Locating the strain along [100] under uniaxial stress at which TiCo2NiSi2 (Pmc2_1) attains a given transverse strain

For TiCo2NiSi2 (Pmc2_1), the question is which strain along [100] under uniaxial stress brings the transverse strain to -1.4 %, within 0.2 %. This is answered by calculations with PET-OMat-S in UPET. Runs are limited to -3, -1.5, +1.5 and +3 %, and no intermediate settings are available.

At +1.5 %, the starting point, the result is -0.7 %.

So far the value is too high. It is known that a crystal that is stretched in one direction usually shrinks across it. The search therefore moves to +3 %, which gives -1.4 %.

This lies within the tolerance, and the search is complete after two runs in total.